The question here is at which biaxial strain in the (001) plane the band gap of Y2Si2O7 (C2/m) reaches 4.68 eV, within 0.03 eV, and we answer it with PBEsol calculations in VASP 6.6.1. Now, runs can be done at -1.5, 0, +1.5 and +3 %, but not at any other setting.

The first run is at 0 %, and it comes out at 4.82 eV. That is too high, and from a single run we can't tell which way to move, so the second run goes at +1.5 %. It gives 4.66 eV. This lands close enough to 4.68 eV, so we are done after two runs.